Band gap across films that contain aluminium: a targeted search

Target: a band gap of 2.241 eV ± 0.090 eV. Candidates: 13 films that contain aluminium. Method: PBE, VASP, one candidate per run.

Earlier calculations give the following values of mean nearest-neighbour distance for the candidates.

```
candidate          crystal structure                    film  mean nearest-neighbour distance (Å)
AlGaInSb3(11-20)                P3m1                   6.7 Å                                 2.72
Al6Ga4Sb5As5(100)                  –  8 Å, Sb at the surface                                 2.50
ScAlO3(001)                     C2/m                  12.8 Å                                 1.93
AlGaO3(11-20)                    R-3                   7.4 Å                                 1.86
Al5Ag(100)                      C2/m                   7.1 Å                                 2.85
AlGa4P5(100)                    Imm2                   5.8 Å                                 2.36
Al3CoNiAg(11-20)                P3m1                   4.2 Å                                 2.48
TiAlFe2(110)                       –  8 Å, Ti at the surface                                 2.49
YAlGaN3(100)                    P2_1                  10.2 Å                                 1.94
InAlSb2(11-20)                   R3m                   4.5 Å                                 2.70
Al2NiPt(110)                    Pmmm                  10.6 Å                                 2.52
ScAlN2(11-20)                   P3m1                   6.7 Å                                 1.90
YAl2GaO6(0001)                     –   9 Å, Y at the surface                                 1.90
```

Earlier work on films that contain aluminium shows that a larger mean nearest-neighbour distance is mostly found together with a smaller band gap, and this is used to direct the search.

The calculation of TiAlFe2(110), as first candidate, yields 0.000 eV. Below target. Next: AlGaO3(11-20), smaller mean nearest-neighbour distance (1.86 Å). Result: 2.228 eV. This is the crystal that was sought, and the search ends.